## Screening crystals of four elements for a given band gap

Among 13 crystals of four elements, a crystal is sought whose band gap is 1.7 eV ± 0.1 eV. Candidates are calculated one by one with r2SCAN in GPAW. Known formation energy of the candidates (earlier calculations):

| candidate | formation energy (eV/atom) |
|---|---|
| Ba2HfTiO6 (Fm-3m) | -3.501 |
| ZrHf2W3N6 (P3) | -1.148 |
| Al4Sb2AsP (Pm) | -0.419 |
| Ni3PdSi3Ge (Pm) | -0.405 |
| ZnBePb2As4 (P1) | -0.110 |
| ZrHfTa2Si4 (Pmm2) | -0.389 |
| ScAl2InN4 (I-4m2) | -1.070 |
| CrWPO (P4/nmm) | -0.960 |
| GaInCdS4 (Ama2) | -0.812 |
| Al5SbAs5P (Cm) | -0.425 |
| ZnIn2Te2Se2 (Fmm2) | -0.619 |
| AlIn6As6P (Cm) | -0.425 |
| NiPdSiGe (Pmc2_1) | -0.393 |

For crystals of four elements, earlier results indicate that the band gap is mostly smaller where the formation energy is higher. The search uses this as a guide. The first candidate is Ni3PdSi3Ge, with a band gap of 0.0 eV. The value is below the target, which calls for a lower formation energy. ScAl2InN4, at -1.070 eV/atom, gives 2.4 eV. A linear estimate gives about -0.876 eV/atom for the formation energy required. Among the candidates not yet calculated, GaInCdS4 is closest at -0.812 eV/atom. Its result is 1.7 eV. With this result the crystal matches the target of 1.7 eV within the tolerance, and the search stops.